We looked for a crystal with a surface energy of 0.266 J/m², within 0.050 J/m², among 10 films with (110) faces. Each candidate was calculated in turn with PET-OMat-S in UPET 0.3.1. Values of the mean nearest-neighbour distance, known for each candidate from earlier work, are given in the table below.

```
candidate,crystal structure,film,mean nearest-neighbour distance (Å)
AlCu(110),P4/mmm,15.8 Å,2.5974
MnIrB4(110),Pmm2,4.8 Å,1.8086
Al4CoPtRu2(110),P4/mmm,8.4 Å,2.5282
NbAlCo2(110),P4/mmm,7.8 Å,2.4993
ZnCu(110),CsCl type,12.4 Å,2.5645
ScCoTe(110),half-Heusler,8.4 Å,2.5076
NbC(110),zinc blende,6.8 Å,2.0413
HfCrW2N2(110),P4mm,8.6 Å,2.0986
NbN(110),I4_1md,5.1 Å,2.1557
InTe(110),rock salt,20.0 Å,3.0850
```

In choosing among the candidates, use was made of earlier results for films with (110) faces: those with a larger mean nearest-neighbour distance had mostly shown a lower surface energy.

1. The first crystal calculated was AlCu(110). Its surface energy came out at 1.215 J/m².
2. Since the result was too high, the search moved to InTe(110), a crystal with a larger mean nearest-neighbour distance of 3.0850 Å. Its value was 0.238 J/m².

This result met the target of 0.266 J/m² within the tolerance, so the crystal sought had been identified after two runs.